The question considered here is which pressure gives ZrTiSi2 (Pmmm) a mean nearest-neighbour distance of 2.6988 Å, to within 0.0020 Å. It is answered with PBE calculations carried out in VASP 6.6.1. The set of settings at which calculations were possible is limited to 0, 3, 6, 9 and 12 GPa.

The search begins at 0 GPa, where the value obtained is 2.7086 Å. At this stage the result is too high. It is known that pressure usually brings the atoms closer together, and the search therefore moves to 3 GPa. This setting gives 2.6981 Å. Since this agrees with the target of 2.6988 Å to within the tolerance, the search concludes after two runs. The runs, when interpolated, suggest that the value would equal 2.6988 Å exactly at about 2.80 GPa.